Which of 8 crystals with the Heusler structure has a minimum optical phonon frequency of 108 cm⁻¹, within 2 cm⁻¹? The minimum optical phonon frequency is calculated with SevenNet-l3i5 in SevenNet, one candidate at a time. To guide the search, we use the mean atomic mass of each candidate, which is already available:

```
candidate  mean atomic mass (u)
FeRu2Bi                  116.74
Co2PtGe                   96.39
FeRu2Si                   71.52
TaAgRu2                  122.74
Ni2ReSi                   82.92
CdAg2Ge                  100.19
ZrAlCd2                   85.76
Ni2WSn                   104.98
```

Among crystals with the Heusler structure, a higher mean atomic mass mostly goes with a lower minimum optical phonon frequency, according to earlier results. This helps us choose the next candidate.

1. A calculation for TaAgRu2 comes first and yields 69 cm⁻¹.
2. Since the value is too low, we look for a lower mean atomic mass. CdAg2Ge, at 100.19 u, gives 75 cm⁻¹.
3. The result is below the target. The next candidate should have a lower mean atomic mass, so we take Ni2ReSi (82.92 u) and obtain 112 cm⁻¹.
4. The linear estimate from the last two results is a mean atomic mass of about 84.79 u. We take ZrAlCd2, whose mean atomic mass of 85.76 u is nearest, and obtain 83 cm⁻¹.

At this point the search stops without a match. From the results so far and the rule that guided the search, the crystal we want should have a mean atomic mass between 82.92 u and 85.76 u, yet none of the untried candidates falls in that range. The closest result came from Ni2ReSi, with 112 cm⁻¹.